A Debye temperature of 319.68 K, within 10.00 K, is wanted from one of 15 crystals that contain tungsten. Calculations with PET-MAD-S 1.6 in UPET 0.3.1 test the candidates one after another.

The mean atomic mass of every candidate is known in advance. It is listed below.

```
candidate	structure	mean atomic mass (u)
CsWN2F	P4/mmm	72.8
Ta2W2Mo	Fmm2	165.1
NbWCO	Pmma	76.2
TaNbW2Si8	P-1	72.2
AlWC2	P3m1	58.7
TiW2MoSi5	Cm	72.4
TaWMo4	Cmme	124.8
Zr2Ta4WC7	Cm	83.9
TaW3	Ama2	183.1
Cu3W4	P6/mmm	132.3
Re3WTe4S4	R3m	115.1
NbWSi4	C2/m	64.8
Nb4W3Mo	Pm	127.4
WMo2C3	R32	68.6
Ta2W2C3N	Fmm2	97.5
```

Among crystals that contain tungsten, those with a higher mean atomic mass mostly have a lower Debye temperature, according to earlier results. The search follows this.

First comes AlWC2, with a result of 348.28 K. That is too high. So we take a crystal with a higher mean atomic mass: WMo2C3, at 68.6 u. It gives 608.80 K. With WMo2C3, the value moved away from the target. So the mean atomic mass does not settle the result by itself. We keep searching. Since the value is too high, the next candidate has a higher mean atomic mass. That is Ta2W2Mo, with 165.1 u. Its result is 292.85 K. The value is too low. Next comes Cu3W4, whose mean atomic mass is lower, at 132.3 u. It gives 316.92 K. The target was 319.68 K, and this crystal meets it. We stop after four runs.